Using SIESTA with LDA, we change the strain along [1-100] under uniaxial stress for AlCu (WC type) until its density lies within 0.005 g/cm³ of 5.911 g/cm³. Only -2, -1, 0, +1 and +2 % are available as settings for the runs.

At 0 %, the first result is 5.940 g/cm³. The current result is too high. Because stretching a crystal usually lowers its density, the step goes to +1 %. It gives 5.914 g/cm³. The result is close enough to 5.911 g/cm³, and the search ends here.